Target: an ionisation energy of 6.308 eV, within 0.060 eV, among 9 films that contain chlorine. Calculations are LDA in Quantum ESPRESSO, one candidate per run. All geometries come from an earlier relaxation with PBEsol.

The band gap for every candidate is known from previous runs. Here they are:

| candidate | crystal structure | film | band gap (eV) |
|---|---|---|---|
| Ba2ICl3(001) | – | 9 Å, I at the surface | 4.1 |
| CsCl(110) | rock salt | 4.9 Å | 4.4 |
| AgCl(001) | – | 11 Å, Ag at the surface | 0.8 |
| Li5BrCl4(010) | Immm | 7.7 Å | 4.7 |
| Ba2BrCl3(001) | – | 9 Å, Br at the surface | 4.9 |
| CuCl(110) | zinc blende | 7.5 Å | 1.4 |
| Ba2Cl3F(001) | – | 9 Å, F at the surface | 4.8 |
| Cd2PCl(11-20) | R3m | 8.6 Å | 0.9 |
| BaCl2(001) | – | 9 Å, Cl at the surface | 5.1 |

Among films that contain chlorine, a larger band gap has mostly gone with a higher ionisation energy in earlier results, so I let that guide the choice.

The first candidate is CuCl(110), and its ionisation energy comes out as 5.567 eV.

That falls short, so I went to a larger band gap with CsCl(110) (4.4 eV): 5.918 eV.

The result is below the target, so I picked BaCl2(001), with a larger band gap of 5.1 eV. Result: 7.056 eV.

Linear estimate: band gap about 4.6 eV. Nearest remaining: Li5BrCl4(010), 4.7 eV. Result: 6.338 eV.

Close enough to 6.308 eV. This is the one.